Matching a required bulk modulus within a set of crystals of space group Pm-3m

Let us find, among 10 crystals of space group Pm-3m, one whose bulk modulus is 131 GPa within 8 GPa. We calculate the candidates one by one with CHGNet 0.3.0 in the chgnet package. From earlier calculations we already know the mean nearest-neighbour distance of every candidate:

```
candidate  mean nearest-neighbour distance (Å)
Se                                       2.794
Hf4C3N                                   2.310
Sr3BiAs                                  3.155
Sr3BiN                                   2.844
MgCd3O4                                  2.343
Mg3ZnO4                                  2.138
HfRh3B                                   2.235
LaRh3B                                   2.323
Sr3PbO                                   2.825
KNa3H4                                   2.503
```

To choose the next candidate, we use a trend from earlier results for crystals of space group Pm-3m: where the mean nearest-neighbour distance is larger, the bulk modulus is mostly lower.

Our first calculation is for LaRh3B, and it gives a bulk modulus of 154 GPa. That's above the target. Next is KNa3H4, whose mean nearest-neighbour distance is larger at 2.503 Å, and it gives 27 GPa. From the last two results, a straight line points to a mean nearest-neighbour distance of about 2.356 Å. Among those left, MgCd3O4 is closest with 2.343 Å. The calculation gives 132 GPa. The result is close enough, so the search can stop here with this crystal.